We look for the strain along [0001] under uniaxial stress that brings the volume per atom of In4As2PN (R3m) to 24.95 Å³, with a tolerance of 0.02 Å³, using MACE-MPA-0 calculations in MACE. Calculations are possible at -4.5, -3, -1.5 and 0 %, but not at any setting in between.

A first run at 0 % yields 25.12 Å³.

Our value is too high. It is known that stretching a crystal usually gives it more volume, so the search continues with -1.5 %. This gives 24.96 Å³.

The target of 24.95 Å³ is met within the tolerance, and the search ends here.